Value of pressure giving a required volume per atom for Cu2ClF (P4/mmm)

Runs with PET-OMAD-S in UPET determine at which pressure the volume per atom of Cu2ClF (P4/mmm) comes to 12.3 Å³, within 0.1 Å³. The settings open to calculation are 0, 2, 4 and 8 GPa, and no others.

A first run at 0 GPa yields 13.5 Å³.

So far the result is too high, and because pressure lowers the volume per atom, the search moves to 2 GPa: 13.1 Å³.

The step moved toward the target but fell short. At 4 GPa the result is 12.8 Å³.

A straight line through the last two runs reaches the target at about 7.3 GPa. The nearest available setting, 8 GPa, gives 12.3 Å³.

The result is within the tolerance, and the search stops.

Each run described above appears in the following table, in chronological order.

```
pressure (GPa)  volume per atom (Å³)
0                               13.5
2                               13.1
4                               12.8
8                               12.3
```